Matching a required longitudinal speed of sound within a set of crystals of space group I-4

Among 11 crystals of space group I-4, a crystal with a longitudinal speed of sound of 5.41 km/s (tolerance 0.20 km/s) was sought. Each candidate was calculated in turn with PBEsol in the unnamed code.

For all candidates, the mean atomic mass was available beforehand, as listed below.

```json
[
  {"candidate": "ZrZnCu2Se4", "mean atomic mass (u)": 75},
  {"candidate": "LiAgB2Se4", "mean atomic mass (u)": 57},
  {"candidate": "ZnCuAgGeS4", "mean atomic mass (u)": 55},
  {"candidate": "MgZnGe2As4", "mean atomic mass (u)": 67},
  {"candidate": "MgZnAlCuTe4", "mean atomic mass (u)": 86},
  {"candidate": "MgCdGe2P4", "mean atomic mass (u)": 51},
  {"candidate": "Al5AsN4", "mean atomic mass (u)": 27},
  {"candidate": "LiAl2AgS4", "mean atomic mass (u)": 37},
  {"candidate": "GaInAg2Te4", "mean atomic mass (u)": 114},
  {"candidate": "Zn2GaPN4", "mean atomic mass (u)": 36},
  {"candidate": "MnGaInTe4", "mean atomic mass (u)": 107}
]
```

The candidates were ordered using a trend found in earlier results for crystals of space group I-4: those with a higher mean atomic mass mostly had a lower longitudinal speed of sound.

Run one was done for LiAgB2Se4 and gave 4.54 km/s. With the result too low, the search moved to a lower mean atomic mass: LiAl2AgS4 (37 u), which gave 5.36 km/s. This crystal matched the requirement, and the search ended after two runs.